This section looks for the pressure at which the volume per atom of TiSnPb2O6 (P4/mmm) is 12.679 Å³, within 0.020 Å³. All runs use PBEsol in VASP. The accessible settings are limited to 0, 2, 4 and 6 GPa, and no intermediate values can be run.

At 0 GPa, the first run gives 12.812 Å³. It is known that pressure lowers the volume per atom. With the current value too high, the search moves to 2 GPa, and the run returns 12.670 Å³. Here the result falls within the tolerance, which concludes the search. By interpolation, the setting for exactly 12.679 Å³ is about 1.87 GPa.